This search looks for the shear strain between [001] and [100] that brings the band gap of AlGa2P3 (Imm2) to 1.080 eV within 0.020 eV, using Quantum ESPRESSO with PBEsol. The structures used here were relaxed beforehand with PBE. Calculations are possible at 0, +2.25, +4.5 and +6.75 %, and at no other settings.

To begin, we calculate at 0 %. The result is 1.545 eV. With the first run at the end of the range already too high, every remaining candidate lies on one side. The workflow picks +4.5 % and obtains 1.267 eV. A linear estimate from the last two runs suggests +7.5 %. The nearest setting on offer is +6.75 %, and it gives 1.084 eV. This meets the target within the tolerance. The search took three runs in total.

Every run so far appears in the table below, in the order in which it was made.

```json
[
  {"strain (%)": 0, "band gap (eV)": 1.545},
  {"strain (%)": 4.5, "band gap (eV)": 1.267},
  {"strain (%)": 6.75, "band gap (eV)": 1.084}
]
```